Which biaxial strain in the (001) plane brings ZrHfO4 (P-4m2) to the wanted mean nearest-neighbour distance

Here is how I looked for the biaxial strain in the (001) plane that brings the mean nearest-neighbour distance of ZrHfO4 (P-4m2) to 2.0620 Å, within 0.0010 Å. All runs used PBE in VASP. Keep in mind that the calculations can only be done at -1, 0, +1 and +2 %.

Starting at +1 %, the calculation gave 2.0814 Å.

With the current value too high, and given that stretching a crystal usually moves its atoms apart, the sensible next step was -1 %. It produced 2.0617 Å.

That was close enough, so the search ended after two runs.

Exactly 2.0620 Å should lie at about -0.97 %, interpolating between the runs.